Target: an electron affinity of 4.69 eV, within 0.20 eV. Candidates: 11 films with (0001) faces. Method: HSE06@PBE in GPAW, one candidate per run. Geometry relaxation had been carried out with r2SCAN and was not repeated here. Values of band gap for each candidate, from earlier calculations, are listed below.

<table>
<tr><th>candidate</th><th>crystal structure</th><th>film</th><th>band gap (eV)</th></tr>
<tr><td>SnO2(0001)</td><td>P3_221</td><td>12.5 Å</td><td>3.203</td></tr>
<tr><td>Na3Sb(0001)</td><td>P6_3/mmc</td><td>4.8 Å</td><td>1.097</td></tr>
<tr><td>Si3N4(0001)</td><td>P6_3/m</td><td>4.4 Å</td><td>2.697</td></tr>
<tr><td>La2O3(0001)</td><td>P-3m1</td><td>12.1 Å</td><td>5.586</td></tr>
<tr><td>C(0001)</td><td>P6_3/mmc</td><td>8.3 Å, H-capped</td><td>3.231</td></tr>
<tr><td>Si3As3N(0001)</td><td>P6_3/m</td><td>3.8 Å</td><td>2.873</td></tr>
<tr><td>ZnSnO3(0001)</td><td>R-3</td><td>14.0 Å</td><td>3.632</td></tr>
<tr><td>MgSiO3(0001)</td><td>R-3</td><td>18.3 Å</td><td>5.408</td></tr>
<tr><td>In2O3(0001)</td><td>R-3c</td><td>12.1 Å</td><td>2.681</td></tr>
<tr><td>Si2Ge2F(0001)</td><td>–</td><td>13 Å, H-capped, F at the surface</td><td>1.148</td></tr>
<tr><td>Si2Ge2Cl(0001)</td><td>–</td><td>13 Å, H-capped, Cl at the surface</td><td>1.118</td></tr>
</table>

The selection uses a trend from earlier results for films with (0001) faces: where the band gap is larger, the electron affinity is mostly smaller.

1. For La2O3(0001), the first candidate, the calculated electron affinity is 1.03 eV.
2. The result falls short of the target. The next candidate has a smaller band gap: Si3N4(0001) (2.697 eV), which gives 4.03 eV.
3. Since the value is below the target, In2O3(0001) is chosen next for its smaller band gap of 2.681 eV. It yields 4.67 eV.

The result matches the target, which identifies this crystal as the one sought and ends the search.